### Screening crystals that contain yttrium for formation energy

Calculations with LDA in CP2K 2026.2 determine the formation energy of 11 crystals that contain yttrium, one at a time, until one comes to -1.76 eV/atom, within 0.05 eV/atom.

For each candidate, the mean nearest-neighbour distance is known from earlier calculations:

```
candidate	structure	mean nearest-neighbour distance (Å)
YScGaN3	Cm	2.035
YSc2N3	C2/m	2.238
Y2S3	P-3m1	2.673
LaYTe6	Amm2	3.118
YAs	rock salt	2.846
Y2ScAlO6	R-3	1.961
YP	rock salt	2.775
Y2Sc5N7	R-3m	2.259
YSc6N7	R-3m	2.237
YScIn2N4	P2/m	2.286
YN	rock salt	2.408
```

Among crystals that contain yttrium, a larger mean nearest-neighbour distance has mostly gone with a higher formation energy in earlier results. The search uses this to pick the next candidate.

1. A first calculation for YSc6N7 yields -2.35 eV/atom.
2. Too low, so the search moves to a larger mean nearest-neighbour distance. YN, with 2.408 Å, gives -2.17 eV/atom.
3. Linear estimation places the target at a mean nearest-neighbour distance near 2.797 Å. Among the candidates left, YP lies nearest, at 2.775 Å, and its result is -1.75 eV/atom.

This is the crystal sought. The search took three runs.